This section follows a search through 12 crystals that contain germanium for a band gap of 2.863 eV, with a tolerance of 0.100 eV, where each candidate was calculated in turn with PBEsol in Quantum ESPRESSO.

Previous calculations supply the mean nearest-neighbour distance for all candidates, listed in the table that follows.

| candidate | mean nearest-neighbour distance (Å) |
|---|---|
| Hf2SiGeO8 (P-1) | 1.86 |
| Ge3N2O3 (Cmc2_1) | 1.87 |
| Ni8Si7Ge (Pm) | 2.27 |
| Ge5Te2Se2S (R3m) | 2.71 |
| Ge2SnN4 (Pm) | 1.87 |
| VSiGe (P4mm) | 2.57 |
| SiGe (P-3m1) | 2.38 |
| MoGe (WC type) | 2.56 |
| ScTaGe2O6 (Fm-3m) | 2.14 |
| SrCd2Ge2 (I4/mmm) | 2.80 |
| Li2MgGeSe4 (I-42m) | 2.43 |
| ZrSi2GeO8 (C2/m) | 1.83 |

Earlier results for crystals that contain germanium show that those with a larger mean nearest-neighbour distance mostly have a smaller band gap, and this guided the choice of candidates.

For SiGe, the first candidate, the calculated band gap is 0.377 eV. As the result falls short of the target, ZrSi2GeO8, with a smaller mean nearest-neighbour distance of 1.83 Å, is calculated next and gives 2.985 eV. A linear estimate based on the last two results suggests a mean nearest-neighbour distance of about 1.86 Å. The nearest remaining candidate is Hf2SiGeO8, at 1.86 Å, with a result of 2.856 eV. This is the crystal that was sought, and the search ends here.